Finding a target effective hole mass among crystals of space group Fm-3m

The goal is an effective hole mass of 1.27 mₑ, within 0.06 mₑ. The candidates are 17 crystals of space group Fm-3m. We calculate them one after the other with PBE, using GPAW 26.7.0.

Earlier calculations give the minimum direct gap of each candidate. The table lists them.

```
candidate   minimum direct gap (eV)
Cs3PBr6                         2.6
Cs2LaTlCl6                      3.9
Ba2TaBiS6                       1.1
Cs2LiLaI6                       3.0
Rb2KScH6                        3.0
BiF3                            4.1
Ba2TaBiO6                       2.6
TaPb2BiO6                       1.0
Ba2NbBiO6                       2.2
YF3                             6.1
Tl3PBr6                         0.6
Tl3BiF6                         2.6
Ba2TiPbO6                       1.4
Sr2TiSnO6                       3.1
K2CuBiBr6                       1.5
BaCaHf2O6                       3.6
Sr2HfPbO6                       2.4
```

We use a trend from earlier results. In crystals of space group Fm-3m, a larger minimum direct gap usually comes with a larger effective hole mass. Candidate 1 is Cs2LiLaI6. We get an effective hole mass of 1.07 mₑ. Too low. We move to a larger minimum direct gap and choose BaCaHf2O6, whose minimum direct gap is 3.6 eV. The result is 1.27 mₑ. The search ends here, after two runs. This is the crystal we looked for.